Sought here is the biaxial strain in the (100) plane at which PdRuGe2 (Pmn2_1) attains a mean nearest-neighbour distance of 2.4882 Å, within 0.0010 Å, as calculated with r2SCAN in VASP 6.6.1. Runs are restricted to -1.5, -0.75, 0, +0.75 and +1.5 %, and no intermediate settings can be computed.

At 0 %, the first run gives 2.4757 Å. Because stretching a crystal usually moves its atoms apart, a value that is too low calls for a move toward +0.75 %. The run there gives 2.4833 Å. Drawing a straight line through the last two results puts the target near +1.23 %, so the next run is at +1.5 %. It gives 2.4889 Å. This lies within the tolerance, and the search ends here.